Among 9 crystals that contain oxygen, we look for a minimum direct gap of 3.6 eV, within 0.1 eV. Calculations with PBE0 in VASP handle one candidate at a time. The atomic positions and cells come from an earlier relaxation with PBEsol. Each candidate comes with a known mean atomic mass:

```
candidate	structure	mean atomic mass (u)
ScPb2BiO6	P4/mmm	76.4
La2SeO2	P-3m1	77.8
TiO2	P3_121	26.6
Ba2TiPbO6	P4mm	62.6
Sr2ZrTiO6	P4/mmm	41.0
ZrGeO3	cubic perovskite	42.4
TaAlO4	I-4m2	45.3
TiSiO4	F-43m	23.3
SrSnO3	I4/mcm	50.9
```

Among crystals that contain oxygen, a higher mean atomic mass usually goes with a smaller minimum direct gap. The search uses this as a guide.

First up is Sr2ZrTiO6, with a result of 4.8 eV.

That is too high, so the next candidate should have a higher mean atomic mass. The choice is SrSnO3, whose mean atomic mass is 50.9 u. It gives 4.2 eV.

By a linear estimate, the target sits at a mean atomic mass of about 60.8 u. The best match left is Ba2TiPbO6, whose mean atomic mass is 62.6 u. The calculation gives 3.7 eV.

It lies within the tolerance, so this is the crystal that was sought. The search took three runs.